# A target maximum zone-centre phonon frequency without LO shift among crystals of space group Pm

Among 13 crystals of space group Pm, which one has a maximum zone-centre phonon frequency without LO shift of 889 cm⁻¹, within 30 cm⁻¹? We calculate the maximum zone-centre phonon frequency without LO shift one candidate at a time with PBEsol in the unnamed code.

From earlier calculations we already know the bulk modulus of each candidate, which is listed here:

```
candidate    bulk modulus (GPa)
YAl2GaN4                 163.67
Ni4Si3Ge                 175.79
TaSbO5                   181.12
Al2In2BiAs3               55.11
Zn4TeSe2S                 62.89
Mg4TeSe2S                 45.95
Ga2In2As3N                71.44
Si7PbC8                  201.52
PdPt3TeSe3               104.42
Si4GeSnN8                198.65
Si2GeSnO8                245.75
Al3Ga2InP6                82.24
In6Sb3As2P                49.31
```

Among earlier results for crystals of space group Pm, those with a higher bulk modulus mostly have a higher maximum zone-centre phonon frequency without LO shift, so that is what guides the choice here. The first candidate is Mg4TeSe2S, with a maximum zone-centre phonon frequency without LO shift of 335 cm⁻¹. Since that is too low, TaSbO5, with a higher bulk modulus of 181.12 GPa, is next. Result: 870 cm⁻¹. This is the one we wanted, and the search ends after two runs.